Which of 10 crystals that contain tantalum has a band gap of 3.350 eV, within 0.200 eV? To find out, I calculated the band gap of the candidates one at a time with AM05 in VASP. The crystal structures had been relaxed beforehand with PBEsol.

The table below lists the mean atomic mass of each candidate, which was known beforehand:

```
candidate           mean atomic mass (u)
TaFePb2O6 (P4/mmm)                  74.7
Ta2O5 (I4/mmm)                      63.1
Ta3Nb2C5 (R3m)                      78.9
TaSi3C4 (Pm)                        39.2
LiTaO3 (R-3c)                       47.2
Ta2WN3 (P-62m)                      98.0
Rb4TaGaF12 (P-3m1)                  45.6
TaNbO5 (P2/m)                       50.6
YTaO4 (P2/c)                        55.6
TaNbC2 (P4/mmm)                     74.5
```

The search was guided by a trend seen in earlier results for crystals that contain tantalum, namely that a higher mean atomic mass mostly comes with a smaller band gap.

For Ta2WN3, the first candidate, the result was 0.000 eV. The result being too low, the next candidate was Ta2O5, which has a lower mean atomic mass (63.1 u). It gave 1.618 eV. To bring the value up, the next crystal needed a lower mean atomic mass. I took Rb4TaGaF12, with 45.6 u, and the result was 4.171 eV. From a linear estimate through the last two results, a mean atomic mass of about 51.2 u would be needed. The nearest candidate left was TaNbO5, at 50.6 u, giving 1.955 eV. The last two results, taken on a straight line, point to a mean atomic mass of about 47.5 u. With 47.2 u, LiTaO3 comes nearest of the remaining candidates, and its result was 3.238 eV. This is the crystal I was looking for, so the search ends here.